### Tuning the Poisson's ratio of TiB2 (P6/mmm) by share of Ti replaced by Ta

For TiB2 (P6/mmm), the share of Ti replaced by Ta is varied until the Poisson's ratio is 0.152 within 0.005. All runs use PBEsol in VASP 6.6.1. Runs are possible only at the following settings: 0, 33.3, 66.7 and 100 %.

First run at 66.7 %: 0.180.

Too high, with no direction known from one run. A second run at 0 % yields 0.121.

A linear estimate through the last two results gives about 35 %. Nearest available is 33.3 %: 0.150.

That is close enough to the target, so the search stops here.